We search 12 crystals that contain tellurium for a minimum direct gap of 1.766 eV, within 0.100 eV, calculating one candidate at a time with evGW0@r2SCAN in VASP 6.6.1. The geometries come from an earlier relaxation with r2SCAN. For every candidate, the mean atomic mass is known in advance:

```
candidate              mean atomic mass (u)
ZnTe (wurtzite)                        96.5
ZnCd3Te4 (P3m1)                       114.1
HfRuTe (half-Heusler)                 135.7
MgSnPbTe3 (P3m1)                      122.2
Zn3CdTe2Se2 (P3m1)                     90.2
MgTe (P4_2/mnm)                        76.0
TiRuTe (half-Heusler)                  92.2
Ca2MgTe3 (P-3m1)                       81.2
AlGaIn2Te4 (I-42m)                    104.6
WTeO6 (R-3)                            50.9
Ag2Te (Cmcm)                          114.4
TeSeO6 (R-3)                           37.8
```

Earlier results for crystals that contain tellurium show that those with a higher mean atomic mass mostly have a smaller minimum direct gap. This guides the choice among the candidates.

First comes Ca2MgTe3, whose minimum direct gap is 4.064 eV. This is too high, so a crystal with a higher mean atomic mass is next: MgSnPbTe3, with 122.2 u. It gives 1.007 eV. A straight line through the last two results puts the target at a mean atomic mass of about 112.0 u. Of the remaining candidates, ZnCd3Te4 comes nearest, with 114.1 u, and it gives 1.799 eV. ZnCd3Te4 meets the target with 1.799 eV, after three runs.